Strain along [110] under uniaxial stress and the band gap of CdSiP2 (I-42d): locating a target value

Exercise: at which strain along [110] under uniaxial stress does the band gap of CdSiP2 (I-42d) reach 2.412 eV, within 0.005 eV? We answer this with calculations using GLLB-SC in GPAW. Before these calculations, the structures had been relaxed with HSE06. Only the following settings can be computed: -2.4, -1.6, -0.8 and 0 %.

First, a run at 0 %. This gives 2.370 eV.

Step 2. The value from the first run is too low. That run used an end setting, so all remaining settings lie on one side of it. We take −0.8 % next. The result is 2.413 eV.

The target of 2.412 eV is reached within the tolerance. The search ends after two runs.